11 crystals that contain aluminium are candidates. Goal: formation energy −3.14 eV/atom within 0.10 eV/atom. The formation energy of each is computed in turn with SevenNet-0 in SevenNet. The table lists the mean atomic mass of each candidate, known beforehand.

| candidate | structure | mean atomic mass (u) |
|---|---|---|
| Sc2AlRuO6 | R3 | 31.4 |
| Al2GaBBi4 | P3m1 | 121.3 |
| AlRhMo | Pmmm | 75.3 |
| Al2CoCu | P4/mmm | 44.1 |
| AlGa7SbP7 | Cm | 53.4 |
| LaAl3Hg | I4mm | 84.1 |
| K2LiAlF6 | Fm-3m | 22.6 |
| Al4Ni | R-3m | 33.3 |
| Sm2TiAlO6 | R-3 | 47.2 |
| Nb3AlRu8 | R3m | 92.9 |
| Al2SbAs | P3m1 | 62.7 |

Earlier results for crystals that contain aluminium show that those with a higher mean atomic mass mostly have a higher formation energy. This guides the choice of candidates. The search begins with Al4Ni, which gives −0.18 eV/atom. A candidate with a lower mean atomic mass should bring the value down. The next one is K2LiAlF6, whose mean atomic mass is 22.6 u, and it gives −3.20 eV/atom. This is the crystal that was sought. The search ends.